**Finding the strain along [100] under uniaxial stress at which CrMoO4 (Cmmm) reaches a target volume per atom**

The question: at which strain along [100] under uniaxial stress does the volume per atom of CrMoO4 (Cmmm) reach 10.61 Å³, within 0.01 Å³? We answer it with PBE calculations in VASP 6.6.1. The available settings are -1, 0, +1 and +2 %. No other values can be run.

The first run is at 0 %. It gives 10.55 Å³. So far the value is too low. Physics helps here: stretching a crystal usually gives it more volume. The next run therefore uses +1 % and gives 10.61 Å³. So +1 % is the answer. It gives 10.61 Å³, which meets the target of 10.61 Å³.